Calculations with r2SCAN+D4 in the unnamed plane-wave code are used to find, among 14 crystals that contain selenium, a crystal with an effective electron mass of 0.78 mₑ, within 0.03 mₑ. The candidates are treated one at a time.

The following table lists the band gap of the candidates, taken from earlier calculations.

```
candidate	structure	band gap (eV)
Bi8TeSe3O8	C2/m	0.63
AlAgSiTe2Se2	C2	1.98
Ga3InSe4	P2_1/m	1.23
NaH3SeO5	Cc	4.61
In6TeSe2S3	Cm	0.96
Cu8SeO3	F-43m	1.00
GaInSeS	P-6m2	1.16
Zn2Cd2SeS3	R3m	1.65
In6Te2SeS3	Cm	0.84
MgSbSe3	R-3	1.31
SeC2S2N2	Pnma	2.38
MgAlGaSe4	I-4	2.97
Cd5SeS4	R3m	1.21
H3SeC4	P2_1/c	2.51
```

As earlier results for crystals that contain selenium show, those with a larger band gap mostly have a larger effective electron mass as well, and this relationship informs the order in which candidates are examined.

The search begins with In6TeSe2S3, for which the calculation gives 0.15 mₑ. Since the result falls short of the target, the next candidate is chosen with a larger band gap. This is AlAgSiTe2Se2, with a band gap of 1.98 eV, and its calculation yields 0.59 mₑ. The straight line defined by the last two results reaches the target at a band gap of approximately 2.42 eV. The next calculation is therefore made for SeC2S2N2, whose band gap of 2.38 eV is closest, and gives 0.79 mₑ. The deviation from the target lies within the tolerance. This crystal is accordingly the one sought, found after three runs.